Target: a density of 2.41 g/cm³ for Ti2SiO6 (C2), within 0.01 g/cm³. To get there, the strain along [001] under uniaxial stress is changed and each run is calculated in CP2K 2026.2 with PBE. Calculations are limited to -3, -2, -1 and 0 %.

The first setting tried is 0 %, which gives 2.37 g/cm³.

So far the value is too low. Known from physics: stretching a crystal usually lowers its density. Next run uses -1 % and gives 2.41 g/cm³.

Close enough to 2.41 g/cm³. Stopped after two runs.